This section describes a search over 9 crystals with the spinel structure. The target is a density of 4.2 g/cm³, with a tolerance of 0.1 g/cm³, and each density is computed with PBEsol in the unnamed code, one candidate at a time. The mean atomic mass is known beforehand for all candidates and is given in the following table.

| candidate | mean atomic mass (u) |
|---|---|
| Cr2FeO4 | 32 |
| MnAl2O4 | 25 |
| Cr2NiO4 | 32 |
| Cr2CdSe4 | 76 |
| In2CdO4 | 58 |
| Ga2CdO4 | 45 |
| Al2CoO4 | 25 |
| In2FeS4 | 59 |
| Na2WO4 | 42 |

To choose among the candidates, we relied on a trend seen in earlier results for crystals with the spinel structure: a higher mean atomic mass mostly comes with a higher density. For Cr2FeO4, the first candidate, the calculated density is 5.3 g/cm³. The result is above the target. We therefore pick MnAl2O4, whose mean atomic mass is lower at 25 u, and obtain 4.2 g/cm³. Since this crystal meets the target, we stop here.